### Search over pressure for a chosen density in NbRuN2 (P-6)

The density of NbRuN2 (P-6) is to be brought to 8.30 g/cm³, within 0.01 g/cm³, by adjusting the pressure. Each setting is calculated with PET-OMat-S using UPET 0.3.1. Calculations are available only at the following settings: 0, 1.5, 3, 4.5 and 6 GPa.

A first calculation at 0 GPa gives 8.22 g/cm³. Because pressure raises the density, a value that is too low points the search towards 3 GPa, where the result is 8.30 g/cm³. As this falls within the tolerance, the search is complete.